The question is which of 10 films with (100) faces has an ionisation energy of 5.8 eV, within 0.1 eV. I calculated the ionisation energy with HSE06@PBE in GPAW, one candidate at a time. Before these calculations, the structures had been relaxed with PBE, which is another method. From earlier calculations we already know the band gap of every candidate:

| candidate | crystal structure | film | band gap (eV) |
|---|---|---|---|
| AlGaTeO6(100) | P-42_1m | 9.1 Å | 2.735 |
| MgBe2Pb2S5(100) | C2/m | 6.4 Å | 1.309 |
| Te5Se(100) | C2 | 11.7 Å | 0.991 |
| SrAgSeF(100) | P4/nmm | 8.4 Å | 1.669 |
| ZrGeO4(100) | Cmmm | 13.2 Å | 2.709 |
| GaAlN2(100) | Pca2_1 | 8.2 Å | 3.230 |
| Zn3SO2(100) | Imm2 | 7.0 Å | 3.235 |
| Al2InP3(100) | Imm2 | 8.0 Å | 2.249 |
| MgSiO3(100) | C2/m | 15.6 Å | 4.941 |
| GaInP2(100) | Pmn2_1 | 4.0 Å | 2.725 |

Among films with (100) faces, the earlier data show band gap and ionisation energy mostly rising together: a larger band gap usually means a higher ionisation energy. The choice of candidates follows that.

The first calculation is for Te5Se(100). It gives 5.4 eV.

That's too low, so next is a crystal with a larger band gap: MgBe2Pb2S5(100), at 1.309 eV. It gives 5.8 eV.

This one meets the target of 5.8 eV, so the search ends here after two runs.